The strain along [11-20] under uniaxial stress giving a minimum direct gap of 2.039 eV ± 0.007 eV for ZnS (R3m) is sought. Runs are made with PBEsol in VASP. No settings other than -3.6, -2.4, -1.2 and 0 % can be run.

A first run at 0 % gives 2.115 eV. Since the first run, at the outermost setting, came out too high, the search is confined to the settings on one side of it. The next run, at -2.4 %, gave 2.038 eV. This meets the target of 2.039 eV within the tolerance. No further runs were made. For exactly 2.039 eV, interpolation between runs gives about -2.37 %.